The target is an electron affinity of 4.92 eV, within 0.04 eV, among 12 films that contain arsenic. We evaluate the candidates singly with LDA in CP2K. A relaxation with PBEsol precedes these calculations and fixes the structures. From earlier calculations, the band gap of each candidate is known:

| candidate | crystal structure | film | band gap (eV) |
|---|---|---|---|
| B2AsN(010) | C2/m | 6.6 Å | 0.360 |
| Al2Ga3Sb3As2(010) | Cm | 8.4 Å | 0.777 |
| AlGa2As3(11-20) | P3m1 | 4.0 Å | 1.624 |
| Al5InAs3P3(010) | Cm | 12.0 Å | 1.035 |
| AlB3As2P2(010) | Cm | 6.8 Å | 0.385 |
| AlGa2As2P(11-20) | P3m1 | 7.9 Å | 1.041 |
| Al2In2As3P(010) | Cm | 6.2 Å | 0.364 |
| GaInSbAs(11-20) | P3m1 | 4.3 Å | 1.388 |
| Al3InBi3As(010) | Cm | 11.1 Å | 0.405 |
| AlInSbAs(11-20) | P3m1 | 4.3 Å | 1.661 |
| AlGaAsN(11-20) | P3m1 | 5.3 Å | 0.790 |
| AlGa3As3P(11-20) | R3m | 6.0 Å | 0.210 |

The choice follows a trend in earlier results for films that contain arsenic: a larger band gap usually comes with a smaller electron affinity. The search starts with AlGa3As3P(11-20) and yields 5.05 eV. Since the value lies above the target, we choose a larger band gap and calculate Al2In2As3P(010) (0.364 eV), which gives 4.93 eV. It is the crystal the search is after, so no further candidate is checked.